Goal: a formation energy of -0.87 eV/atom, with a tolerance of 0.10 eV/atom. Candidates: 12 crystals that contain tantalum. Method: r2SCAN in the unnamed code, one crystal per run. Candidates and their mean nearest-neighbour distance, from earlier calculations:

```
candidate,structure,mean nearest-neighbour distance (Å)
Ba2TaInO6,Fm-3m,2.20
TaWMoC3,P3m1,2.18
TaNb2Ru3,P4/mmm,2.71
TaNbGe,P3m1,2.62
ZrTaMo2Si4,Pmm2,2.54
ZrTaCu,I4mm,2.79
TiTa3,Fm-3m,2.85
TaAlNiCu,P4mm,2.53
TaSi,CsCl type,2.71
TaAl3,I4/mmm,2.71
MgTaVO6,Amm2,1.79
TaVMoP3,P3m1,2.43
```

The choice rests on earlier results for crystals that contain tantalum. There, the formation energy is mostly higher where the mean nearest-neighbour distance is larger.

The first candidate is MgTaVO6. Its formation energy comes out as -2.74 eV/atom.

To bring the value up, the next candidate has a larger mean nearest-neighbour distance: TaVMoP3 (2.43 Å). It returns -0.85 eV/atom.

Done in two runs: this crystal is the one that was looked for.